We search for the biaxial strain in the (001) plane at which the density of states near the Fermi level of Co5Pd (Amm2) reaches 0.929 states/eV per atom within 0.006 states/eV per atom, using PBEsol calculations in VASP. The available settings are limited to -1.5, 0, +1.5 and +3 %.

At 0 %, the first calculation yields 0.947 states/eV per atom. Since one run alone does not reveal the direction and the value is too high, we try +3 % next and obtain 1.041 states/eV per atom. Reversing direction, we calculate at -1.5 % and find 0.930 states/eV per atom. This satisfies the tolerance, and the search concludes.